The task is to pick, from 10 crystals of space group Pc that contain oxygen, a crystal whose minimum optical phonon frequency is 133.2 cm⁻¹, within 1.0 cm⁻¹. The minimum optical phonon frequency is computed with PET-OMat-S in UPET 0.3.1, one candidate after another. The mean atomic mass is already known for every candidate, as listed below.

| candidate | mean atomic mass (u) |
|---|---|
| ZrTiO4 | 33.8 |
| HfWN2O2 | 70.4 |
| HfWO4 | 71.1 |
| HfVO4 | 48.9 |
| HfNbO4 | 55.9 |
| HfTiO4 | 48.4 |
| ZrVO4 | 34.4 |
| ZrSnO4 | 45.7 |
| ZrWO4 | 56.5 |
| ZrHfO4 | 55.6 |

For crystals of space group Pc that contain oxygen, earlier results show that those with a higher mean atomic mass mostly have a lower minimum optical phonon frequency. That helps decide which candidate to try next.

1. First up is ZrSnO4, and its minimum optical phonon frequency is 130.6 cm⁻¹.
2. The value is below the target. A crystal with a lower mean atomic mass is needed, so I took ZrVO4 (mean atomic mass of 34.4 u), and it gives 133.9 cm⁻¹.

That is within tolerance, so this crystal is the answer to the search.